Among 8 crystals that contain magnesium, we look for a volume per atom of 23.52 Å³, to within 0.50 Å³, running PBE in SIESTA for one candidate after another.

For guidance, the known mean atomic mass of each candidate appears in the following table.

| candidate | mean atomic mass (u) |
|---|---|
| Mg4CuSe5 (I4/mmm) | 55.56 |
| Mg3CdF8 (Amm2) | 28.11 |
| Na2MgC2O6 (R-3) | 17.30 |
| BaMgFeH6 (F-43m) | 24.84 |
| LiMgPdSn (F-43m) | 64.09 |
| MgZnSe2 (R3m) | 61.91 |
| MgGaInO4 (R3m) | 38.98 |
| MgSiP2 (Pna2_1) | 28.58 |

For crystals that contain magnesium, a higher mean atomic mass has mostly gone with a larger volume per atom in earlier results. The choice is guided by that.

With BaMgFeH6 as the starting point, the result is 10.94 Å³.

That is too low, so a crystal with a higher mean atomic mass is next: MgZnSe2, whose mean atomic mass is 61.91 u. It gives 25.34 Å³.

Linear estimate: a mean atomic mass near 57.22 u. The closest remaining candidate is Mg4CuSe5 at 55.56 u, which yields 20.60 Å³.

Outcome: no crystal found. The results and the guiding rule point to a mean atomic mass between 55.56 u and 61.91 u for the wanted crystal, with 23.52 Å³ as the aim, yet no untried candidate lies in that interval. Runs made: three runs. Closest result: 25.34 Å³, for MgZnSe2.